**On the choice of biaxial strain in the (110) plane that gives Al3GaIn2P6 (P-4m2) a desired density**

This section follows a search for the biaxial strain in the (110) plane that gives Al3GaIn2P6 (P-4m2) a density of 3.62 g/cm³, within 0.01 g/cm³, the density being calculated with r2SCAN in the unnamed plane-wave code. Only the settings -3, -2, -1 and 0 % are open to calculation, which means that the value in question has to be located within this fixed set.

At -1 %, the starting point, the result is 3.58 g/cm³. It is known that stretching a crystal usually lowers its density. With the current value too low, this fixes the side on which the search must continue, and the run with -2 % returned 3.62 g/cm³. That is close enough to 3.62 g/cm³, so no further run is needed.